At which pressure the density of Sc (hcp) reaches 3.219 g/cm³, within 0.010 g/cm³, is determined below by a series of r2SCAN calculations in VASP 6.6.1. The available runs are restricted to the settings 0, 1.5, 3 and 4.5 GPa.

The search starts at 0 GPa, where the result is 2.990 g/cm³. The last value was too low. Because pressure raises the density, the search continued at 1.5 GPa, where the value is 3.069 g/cm³. The last two results, joined by a straight line, reach the target at roughly 4.3 GPa. At 4.5 GPa, the nearest available setting, the result is 3.216 g/cm³. This meets the target within the tolerance, and the search is concluded.